# Searching crystals of space group P-6m2 for a given minimum direct gap

In this exercise I search 8 crystals of space group P-6m2 for a minimum direct gap of 2.5 eV, within 0.1 eV, calculating one candidate at a time with PBE in VASP.

Here is the formation energy of each candidate, as known from previous calculations.

```
candidate,formation energy (eV/atom)
TiGeO4,-2.260
TiSiO4,-2.925
Al2CO,-1.223
BaLa3Sb3S,-1.238
Mg3ZnO4,-2.364
BaLa3As3S,-1.428
BaLa3P3S,-1.421
Y2MgTe4,-1.021
```

Earlier results for crystals of space group P-6m2 show that those with a higher formation energy mostly have a smaller minimum direct gap. I use this to choose the next candidate.

1. I begin the search with Y2MgTe4 and obtain 1.1 eV.
2. This is too low, so I take a crystal with a lower formation energy next: TiGeO4, whose formation energy is -2.260 eV/atom. It gives 3.9 eV.
3. The last two results, joined by a straight line, point to a formation energy of about -1.640 eV/atom. I pick BaLa3As3S, the nearest remaining candidate with -1.428 eV/atom, which gives 1.2 eV.

At this point I have to report that the search found nothing. From the rule I followed and the results collected, the formation energy of the wanted crystal should lie between -2.260 eV/atom and -1.428 eV/atom. No candidate still on my list has a formation energy in that range. For comparison, the closest result was BaLa3As3S's, 1.2 eV.